## Finding the pressure that gives RbBr (rock salt) a chosen density

At which pressure does the density of RbBr (rock salt) reach 3.32 g/cm³, within 0.02 g/cm³? Calculations with PBE+SOC in Quantum ESPRESSO 7.5 answer this. Calculations are available only at 0, 0.5, 1 and 2 GPa.

The first result, at 0 GPa, is 3.18 g/cm³. The value so far is too low. Since pressure raises the density, the next setting is 1 GPa, which gives 3.41 g/cm³. The last two runs, joined by a straight line, point to about 0.61 GPa. At 0.5 GPa, the nearest available setting, the value is 3.31 g/cm³. The result is within the tolerance, and no further run is needed.